# Searching among crystals of space group R-3 that contain oxygen for a chosen effective electron mass

The question here is which of 11 crystals of space group R-3 that contain oxygen has an effective electron mass of 1.78 mₑ, within 0.06 mₑ. The effective electron mass is calculated with PBE in CP2K 2026.2, one candidate at a time.

For each candidate the minimum direct gap is already known from earlier calculations. These values are collected below.

| candidate | minimum direct gap (eV) |
|---|---|
| La4Zr3O12 | 4.0 |
| SnPbB2O6 | 3.5 |
| LuScB2O6 | 4.4 |
| LaScB2O6 | 4.6 |
| YScB2O6 | 4.5 |
| Na2MoSnO6 | 2.2 |
| La2SnPbO6 | 2.9 |
| La4Ti3O12 | 3.0 |
| La4Hf3O12 | 4.4 |
| SiSn3O8 | 0.7 |
| SrSnO3 | 2.8 |

Since earlier results for crystals of space group R-3 that contain oxygen show that a larger minimum direct gap mostly goes with a larger effective electron mass, this trend serves as a guide in the search.

Starting with La4Ti3O12, we obtain 1.67 mₑ. Since the result is too low, we move to SnPbB2O6, whose minimum direct gap of 3.5 eV is larger. Its result is 0.50 mₑ. Against expectation, SnPbB2O6 moved away from the target, a reminder that the minimum direct gap is only a rough guide. Being below the target, this points to a larger minimum direct gap, so we try LaScB2O6 at 4.6 eV. It yields 1.83 mₑ. This is the crystal that was sought, so the search ends here.